Which of 10 crystals of space group P4/mmm has a mean nearest-neighbour distance of 2.4067 Å, within 0.0200 Å? We calculate the mean nearest-neighbour distance with PBE+U in VASP, one candidate at a time. For all candidates, the mean atomic mass is known in advance:

```json
[
  {"candidate": "Ca2TiTaO6", "mean atomic mass (u)": 40.50},
  {"candidate": "EuPd2As2", "mean atomic mass (u)": 102.93},
  {"candidate": "Ce3HfO8", "mean atomic mass (u)": 60.57},
  {"candidate": "LaPd2As2", "mean atomic mass (u)": 100.32},
  {"candidate": "Ti2Ge3SnO9", "mean atomic mass (u)": 38.42},
  {"candidate": "BaPd2As2", "mean atomic mass (u)": 100.00},
  {"candidate": "ZrTiPb2O6", "mean atomic mass (u)": 64.95},
  {"candidate": "Mg2ZnCdO4", "mean atomic mass (u)": 36.30},
  {"candidate": "Ba2TiTaO6", "mean atomic mass (u)": 59.95},
  {"candidate": "YBi2ClO4", "mean atomic mass (u)": 75.79}
]
```

Among crystals of space group P4/mmm, a higher mean atomic mass has mostly gone with a larger mean nearest-neighbour distance in earlier results. This guides which candidate to try next.

1. Starting with Mg2ZnCdO4, we obtain 2.2185 Å.
2. The result is too low. Going to a higher mean atomic mass leads us to Ce3HfO8 (mean atomic mass 60.57 u), with a result of 2.3196 Å.
3. A linear estimate from the last two results places the target near a mean atomic mass of 81.48 u. The nearest remaining candidate is YBi2ClO4 (75.79 u), which yields 2.4135 Å.

This crystal meets the target within the tolerance, and no further candidates need to be checked.